The question was which of 9 crystals of three elements has a band gap of 3.367 eV, within 0.200 eV. We calculated the band gap for one candidate at a time with PBE0 in Quantum ESPRESSO 7.5. We did not relax the structures again. They had been relaxed earlier with PBE+D3(BJ). The candidates and their already known mean atomic masses were as follows.

```
candidate,structure,mean atomic mass (u)
KNbCl6,F-43m,43
KNbCl6,P2_1,43
Rb5PBr2,P4/mmm,77
ScAgBr4,P2/m,79
MgCdCl4,C2/m,46
AlB3N4,P-6m2,14
CaH2O2,P-3m1,15
Rb5PH2,P4/mmm,58
KNbCl6,I-4m2,43
```

Among crystals of three elements, a higher mean atomic mass had mostly gone with a smaller band gap in earlier results, and we chose candidates accordingly.

1. For KNbCl6 (F-43m), the first candidate, the result was 3.878 eV.
2. Since the result was too high, we chose MgCdCl4, with a higher mean atomic mass (46 u). Its result was 5.906 eV.
3. The result for MgCdCl4 moved away from the target, against the rule of thumb, so the mean atomic mass was not all that counted. The search went on. Since the result was too high, we chose ScAgBr4, with a higher mean atomic mass (79 u). Its result was 3.336 eV.

This was the crystal we were looking for, so the search ended after three runs.